# Crystals that contain hafnium: search for a set effective hole mass

Among 12 crystals that contain hafnium, a crystal with an effective hole mass of 1.569 mₑ, within 0.050 mₑ, was sought. Candidates were calculated one after another with vdW-DF-cx in SIESTA 5.4.2. Values of the minimum direct gap, taken from earlier calculations, were available for all candidates and are listed below.

```
candidate              minimum direct gap (eV)
HfNiGe (half-Heusler)                      1.3
Hf3TiO8 (I-42m)                            3.5
LiHfAlPd (F-43m)                           1.2
CaHfN2 (P4/nmm)                            1.7
Rb2Hf2Au2PN3 (Fmm2)                        0.9
ZrHfPb2O6 (I4mm)                           2.6
HfNiSi (half-Heusler)                      1.1
HfPbN2 (P4/nmm)                            0.7
HfSiO4 (Cmmm)                              1.8
Li2HfWO6 (R3)                              3.1
HfTi3N4Cl4 (Cmm2)                          0.8
HfSiC2 (P6_3mc)                            1.0
```

Since earlier results for crystals that contain hafnium had mostly paired a larger minimum direct gap with a larger effective hole mass, this relation was used to pick the next candidate. The first candidate, LiHfAlPd, gave an effective hole mass of 0.664 mₑ. The result fell short of the target, and ZrHfPb2O6, whose minimum direct gap was 2.6 eV, was chosen for its larger minimum direct gap. It gave 0.562 mₑ. Against the rule of thumb, the result for ZrHfPb2O6 lay further from the target than before. The minimum direct gap thus did not account for everything, and the search proceeded. A result that low called for a larger minimum direct gap. The next candidate, Hf3TiO8, with a minimum direct gap of 3.5 eV, gave 1.553 mₑ. This crystal was the one sought, and no further candidates were examined.